## Setting the mean nearest-neighbour distance of Nb (bcc) through the pressure

For Nb (bcc), I look for the pressure at which the mean nearest-neighbour distance comes to 2.8595 Å, within 0.0030 Å, using PET-OMat-S in UPET. The available runs cover 0, 3, 6 and 12 GPa, with nothing in between.

At 12 GPa, the first run comes out at 2.8156 Å.

So far the value comes out too low. I choose 3 GPa next because pressure usually brings the atoms closer together, and it gives 2.8585 Å.

This meets the target 2.8595 Å within the tolerance, so no further runs are needed.